We search for the strain along [001] under uniaxial stress that brings the band gap of Zn5Te2Se3 (Imm2) to 1.248 eV ± 0.006 eV. All runs use r2SCAN+D4 in VASP 6.6.1. All structures had first been relaxed using r2SCAN. The choice of setting is limited to -1, 0, +1 and +2 %.

A first calculation at +1 % yields 1.290 eV.

The value is above the target. To find the direction, we run at +2 % and get 1.246 eV.

This is within the tolerance, so the search ends.

By interpolation, a value of exactly 1.248 eV corresponds to about +1.95 %.